The target was a mean nearest-neighbour distance of 1.393 Å, within 0.004 Å, for C (single layer), to be reached by choosing the biaxial strain in its plane. The calculations were done with LDA in ABINIT. Only -3, -1.5, 0, +1.5 and +3 % were available as settings for the runs.

The first calculation was done at 0 % and gave 1.414 Å. The value so far was too high. Since stretching a crystal usually moves its atoms apart, the next run used -1.5 %, which gave 1.392 Å. The result matched the target of 1.393 Å within the tolerance, and no further runs were made.